The question here is at which share of Sb replaced by Bi the volume per atom of In4SbAsP2 (P1) reaches 29.6 Å³, within 0.1 Å³. We answer it with PET-OMat-S calculations in UPET. Only the settings 0, 33.3, 66.7 and 100 % can be computed, and the search is restricted to these values.

The first run, at 33.3 %, gives 29.9 Å³.

The result lies above the target, but a single run says nothing about the direction. A second run at 66.7 % gives 30.1 Å³.

We reverse direction and run at 0 %, which gives 29.6 Å³.

Since this is within the tolerance, we stop here.